This section searches 14 crystals of space group C2/m for a density of states near the Fermi level of 0.127 states/eV per atom, with a tolerance of 0.020 states/eV per atom. Each candidate is calculated in turn with PBE+D3(BJ) using Quantum ESPRESSO 7.5. The candidates and their known mean atomic mass are listed in the table below.

```
candidate	mean atomic mass (u)
LaCI	92.61
Bi4P3Cl3	103.52
CuCl2	44.82
BaBiO3	78.86
HgSe3N	90.30
CdSe3N	72.67
CuTe2C2N2	52.97
ZnTe3N	92.44
LiO8	14.99
CdTe3N	101.84
Li2C3	9.98
Sn2Pb2Se3S3	98.49
Li2N3	11.18
ZnSe3N	63.26
```

Earlier results for crystals of space group C2/m show that those with a higher mean atomic mass mostly have a higher density of states near the Fermi level. This guides the choice of candidates.

The first candidate is LaCI, with a density of states near the Fermi level of 0.323 states/eV per atom. This result is too high, so the next candidate has a lower mean atomic mass: CuCl2, with 44.82 u. It gives 0.382 states/eV per atom. The value for CuCl2 departs from the expected trend and moves away from the target. This shows that the mean atomic mass is not the sole influence. The search continues. Because the result is too high, Li2C3 is calculated next. Its mean atomic mass of 9.98 u is lower, and it yields 0.144 states/eV per atom. The result for Li2C3, 0.144 states/eV per atom, lies within the tolerance, which ends the search after three runs.